# Screening crystals that contain aluminium by formation energy

Which of these 9 crystals that contain aluminium reaches a formation energy of -0.5989 eV/atom? A miss of up to 0.0100 eV/atom is allowed. We compute the formation energy of one candidate after another, using PBE in GPAW.

Earlier calculations give the mean nearest-neighbour distance of each candidate. They are listed below.

```
candidate    structure  mean nearest-neighbour distance (Å)
AlGaInP3          P3m1                               2.4180
LuZnAlPd         F-43m                               2.8379
Al2Cu5Rh          R-3m                               2.4995
YScAl2O6         P-3m1                               1.9418
Al6AsP5           P3m1                               2.3969
ScHf3Al2Ga2       C2/m                               2.9617
AlGa5In2          Fmmm                               2.9639
AlGa2As3            Cc                               2.4874
YAl2SiGe          P3m1                               2.6123
```

Earlier results for crystals that contain aluminium show a pattern. Those with a larger mean nearest-neighbour distance mostly have a higher formation energy. This guides our choice.

First up is ScHf3Al2Ga2, with a result of -0.3796 eV/atom.

The result is above the target. We move to LuZnAlPd, with a smaller mean nearest-neighbour distance of 2.8379 Å. Its result is -0.5948 eV/atom.

The search ends with LuZnAlPd, at -0.5948 eV/atom, after two runs.